Searching crystals that contain tin for a chosen minimum direct gap

The task is to find, among 10 crystals that contain tin, one with a minimum direct gap of 0.838 eV, give or take 0.100 eV. Each candidate is calculated in turn with PBEsol in the unnamed plane-wave code.

The following table shows the formation energy of each candidate. These values come from earlier calculations.

| candidate | structure | formation energy (eV/atom) |
|---|---|---|
| Si4Sn | C2/m | 0.081 |
| Ca2SnO4 | P2_1/c | -2.407 |
| Sn3CO8 | R3m | -0.979 |
| Cd2GeSnO6 | R3 | -1.453 |
| BeAg2SnSe4 | I-4 | -0.344 |
| Si5Ge7Sn2 | Imm2 | 0.049 |
| Cs2SnF6 | Fm-3m | -2.774 |
| Hf2SiSnO8 | Cmm2 | -2.783 |
| Si2SnO6 | C2 | -2.342 |
| CaSnO3 | R-3 | -2.345 |

Earlier results for crystals that contain tin show a pattern. Those with a higher formation energy mostly have a smaller minimum direct gap. That helps steer the search.

First up is CaSnO3, with a result of 3.387 eV. This is above the target. A candidate with a higher formation energy should help, and Sn3CO8 has one, at -0.979 eV/atom. Its result is 0.456 eV. A straight line through the last two results puts the target at a formation energy of about -1.157 eV/atom. Of the candidates left, Cd2GeSnO6 comes nearest, at -1.453 eV/atom. It gives 0.870 eV. It lies within the tolerance, so this is the crystal that was sought. The search took three runs.